Problem: find the share of N replaced by Se for which the calculated maximum gap near the Fermi level of MgSiN2 (Pna2_1) lies within 0.1 eV of 1.9 eV. Method: PBEsol, in the unnamed plane-wave code. Only the following settings are available for runs: 0, 3.12, 6.25 and 12.5 %.

We begin at 0 % and obtain 4.0 eV. The result at the extreme setting exceeds the target, which leaves settings on a single side. Of these, 3.12 % is the next to run, and it returns 2.8 eV.

If the value changes linearly, the target lies at about 5.5 %. So we take 6.25 %, the nearest setting, and find 2.5 eV. A straight line through the last two runs reaches the target at about 12.5 %. The nearest available setting is 12.5 %, which gives 1.9 eV. This result is close enough to the target of 1.9 eV, and we stop here after four runs.